Searching among crystals of space group P-4m2 for a crystal with a given minimum direct gap

I want to find, among 11 crystals of space group P-4m2, one with a minimum direct gap of 0.26 eV within 0.06 eV. Each candidate is calculated separately with SCAN+rVV10 in VASP.

I use the known mean atomic mass of the candidates, given in the following table.

```
candidate    mean atomic mass (u)
Al3CuP2Te2                   57.7
Al3CuP2S2                    33.8
NaIn3Sb2Te2                 108.3
KIn3Sb2Te2                  110.3
Al3AsP2                      36.3
Zn3HgSe4                     89.1
Al5GaP6                      32.5
Pb2SeS                      131.4
Be2SeS                       32.3
Al3CuAs2Se2                  56.5
Al5GaSb6                     77.9
```

Earlier results for crystals of space group P-4m2 show that those with a higher mean atomic mass mostly have a smaller minimum direct gap. I use this to choose the next candidate. I start with Al5GaSb6, whose minimum direct gap comes out as 1.12 eV. Too high. I move to a higher mean atomic mass and choose KIn3Sb2Te2 (110.3 u), which gives 0.24 eV. This crystal meets the requirement, and the search ends.